The electron affinity is to be calculated with r2SCAN in VASP, one crystal at a time, until one of 8 films with (001) faces is found with a value of 4.082 eV, within 0.080 eV. The following values of band gap come from earlier calculations on the candidates.

```
candidate      crystal structure    film  band gap (eV)
ZnS(001)                P4_2/mnm  15.2 Å          2.922
MgS(001)               rock salt   7.8 Å          3.428
MgTiO3(001)                 C2/m  12.7 Å          3.358
CaI2(001)                   Pnnm  13.7 Å          4.165
Al2Si2O7(001)               C2/c  13.2 Å          5.465
PbF2(001)               P4_12_12  12.1 Å          4.712
NaIO4(001)                I4_1/a  11.4 Å          2.822
PbTe(001)              rock salt   9.7 Å          1.116
```

Earlier results for films with (001) faces show that those with a larger band gap mostly have a smaller electron affinity. This guides the choice of the next candidate.

1. NaIO4(001) is calculated first, and its electron affinity is 5.865 eV.
2. The value is too high. We move to a larger band gap and take PbF2(001) (4.712 eV), which gives 2.037 eV.
3. The straight line through the two latest results reaches the target at a band gap near 3.702 eV, so MgS(001), at 3.428 eV the nearest remaining choice, is calculated next. It gives 2.383 eV.
4. Because the last result falls short of the target, ZnS(001) is taken next for its smaller band gap of 2.922 eV. Its result is 3.365 eV.

The search is concluded at this step. Given the rule that guided it and the values obtained, the band gap sought lies between 2.822 eV and 2.922 eV. Among the candidates that have not been tried, there is none in this range. For comparison, the closest result was that of ZnS(001), at 3.365 eV, after four runs in total.